### ZnS (P6_3mc): adjusting strain along [11-20] under uniaxial stress to reach a set mean nearest-neighbour distance

Runs with PBEsol in the unnamed code search for the strain along [11-20] under uniaxial stress that brings the mean nearest-neighbour distance of ZnS (P6_3mc) to 2.3096 Å, within 0.0005 Å. At -2, -1, 0, +1 and +2 % a run is possible, and at no other setting.

At 0 %, the first result is 2.3187 Å. The value so far is too high. Since stretching a crystal usually moves its atoms apart, the next setting is −1 %. It gives 2.3143 Å. The last two results, joined by a straight line, point to about −2.1 %. At −2 %, the closest setting, the value is 2.3099 Å. That is within the tolerance of the target, so the search ends.